## Screening crystals that contain osmium by density of states near the Fermi level

The target is a density of states near the Fermi level of 0.58 states/eV per atom, with a tolerance of 0.02 states/eV per atom, among 14 crystals that contain osmium. Each candidate is calculated separately with PBEsol in Quantum ESPRESSO.

The table lists the mean nearest-neighbour distance for each candidate, as obtained in earlier calculations.

| candidate | mean nearest-neighbour distance (Å) |
|---|---|
| TiOsP (P-62m) | 2.44 |
| Li2IrOsO6 (R3) | 1.91 |
| Na2NbOsO6 (R-3) | 2.04 |
| OsSe2 (rutile) | 2.43 |
| Ba2LiOsO6 (Fm-3m) | 2.11 |
| OsPbAsP (P3m1) | 2.42 |
| LiOsO3 (R-3c) | 1.91 |
| NiPt2Os (P4/mmm) | 2.67 |
| OsS2 (rutile) | 2.31 |
| Li2NbOsO6 (R-3) | 1.95 |
| NaSr2OsS6 (Fm-3m) | 2.54 |
| Li2NbOsS6 (R-3) | 2.36 |
| TiOsSb (P31m) | 2.54 |
| Nb3Os (Pm-3n) | 2.63 |

The choice follows a trend seen in earlier results for crystals that contain osmium: those with a larger mean nearest-neighbour distance mostly have a higher density of states near the Fermi level as well.

For LiOsO3, the first candidate, the result is 0.53 states/eV per atom. To bring the value up, the next candidate has a larger mean nearest-neighbour distance: Li2NbOsO6 (1.95 Å). The result is 0.46 states/eV per atom. Li2NbOsO6 broke the rule of thumb and moved the result away from the target, so more than the mean nearest-neighbour distance is involved. The search continues. To bring the value up, the next candidate has a larger mean nearest-neighbour distance: Ba2LiOsO6 (2.11 Å). The result is 0.47 states/eV per atom. That is too low, so the next pick has a larger mean nearest-neighbour distance: OsS2, with 2.31 Å. It gives 0.28 states/eV per atom. This run on OsS2 did not follow the expected trend, so the mean nearest-neighbour distance is not the only thing that counts. The search continues. To bring the value up, the next candidate has a larger mean nearest-neighbour distance: Nb3Os (2.63 Å). The result is 0.66 states/eV per atom. The last result lies above the target. Going to a smaller mean nearest-neighbour distance, the choice is TiOsSb with 2.54 Å, giving 0.58 states/eV per atom. That is within the tolerance, so this crystal is the one being looked for.